For Ca5Se4O (I4/mmm), we are looking for the pressure that gives a mean nearest-neighbour distance of 2.669 Å within 0.004 Å. Each run is a PET-OMat-S+D3(BJ) calculation in UPET. The available settings are 0, 2, 4 and 8 GPa, and nothing in between can be run.

At 0 GPa, the starting point, the result is 2.681 Å. So far the result is too high. Since pressure usually brings the atoms closer together, we moved to 4 GPa next, and that gave 2.640 Å. A straight line through the last two runs reaches the target at about 1.2 GPa. The nearest setting we can use is 2 GPa, which gives 2.659 Å. We have run out of settings to try. 0 GPa and 2 GPa sit next to each other and their results straddle 2.669 Å, but neither is close enough. The better of the two is 2 GPa, giving 2.659 Å. A linear estimate places the target near 1.1 GPa.